Search over biaxial strain in the (001) plane for a target volume per atom of TaW3N4 (Amm2)

Calculations with PBE in VASP were used to find at which biaxial strain in the (001) plane the volume per atom of TaW3N4 (Amm2) came to 10.65 Å³, within 0.02 Å³. The settings open to the runs were limited to -1, 0, +1 and +2 %.

The first calculation was done at 0 % and gave 10.51 Å³. The value so far was too low. Since stretching a crystal usually gives it more volume, the next run used +1 %, which gave 10.65 Å³. The result matched the target of 10.65 Å³ within the tolerance, and no further runs were made.